# Search over strain along [111] under uniaxial stress for the target phonon-limited hole mobility at 300 K of BAs (zinc blende)

Runs with PBEsol in Quantum ESPRESSO 7.5 determine at which strain along [111] under uniaxial stress the phonon-limited hole mobility at 300 K of BAs (zinc blende) equals 2687 cm²/(V s), within 200 cm²/(V s). The mobility also draws on other calculations: HSE06 bands from VASP, and GGA electron–phonon couplings from Quantum ESPRESSO. The search is limited to the settings 0, +1.5, +3 and +4.5 %.

The first run, at 0 %, gives 2149 cm²/(V s). The first run uses a setting at the end of the available range and gives a value that is too low. Only settings on one side remain, so the next run uses +1.5 %, which gives 3301 cm²/(V s). The search ends without a match. 0 % and +1.5 % are adjacent settings whose results enclose the target of 2687 cm²/(V s), but neither lies within the tolerance. The best result comes from 0 %, which gives 2149 cm²/(V s). Interpolating linearly, the target corresponds to about +0.7 %.